The workflow varies the biaxial strain in the (100) plane for As2Te2S (C2/m). It stops when the calculated volume per atom is within 0.060 Å³ of 25.102 Å³. All runs use PBE+D3(BJ) in GPAW. Calculations are restricted to the settings -1.2, 0, +1.2 and +2.4 %.

A first calculation is made at 0 %. It returns 24.653 Å³.

The current value is too low. It is known that stretching a crystal usually gives it more volume. The search therefore moves to +1.2 %, which gives 25.067 Å³. The result matches the target of 25.102 Å³ within the tolerance. No further runs are needed.